### Tuning the lattice parameter b of Si2GeO6 (C222) by pressure

Question: at which pressure does the lattice parameter b of Si2GeO6 (C222) reach 8.94 Å, within 0.01 Å? Calculations with rigid-ion Morse in LAMMPS 22 Jul 2025 answer it. Runs can be made only at 0, 2.5, 5, 7.5 and 10 GPa. Settings in between cannot be run.

The search begins at 10 GPa, with a result of 8.87 Å.

Because pressure usually shortens the lattice parameters and the current value is too low, the next setting to try is 7.5 GPa. This yields 8.94 Å. That meets the tolerance, and the search stops after two runs.